### Setting the strain along [001] under uniaxial stress for a target mean nearest-neighbour distance in BaCaTi2O6 (P4/mmm)

The task is to find the strain along [001] under uniaxial stress at which BaCaTi2O6 (P4/mmm) has a mean nearest-neighbour distance of 2.1243 Å, within 0.0007 Å. Calculations with r2SCAN+SOC, run in the unnamed code, provide the answer. The available runs cover -2, -1, 0, +1 and +2 % and nothing in between.

The search opens at +2 %, where the result is 2.1258 Å. So far the result is too high, and stretching a crystal usually moves its atoms apart. That points the search toward +1 %, where the value becomes 2.1241 Å. With the target reached within the tolerance, no further runs are needed. In total the search took two runs. To hit 2.1243 Å exactly, interpolation between the runs suggests a setting of about +1.12 %.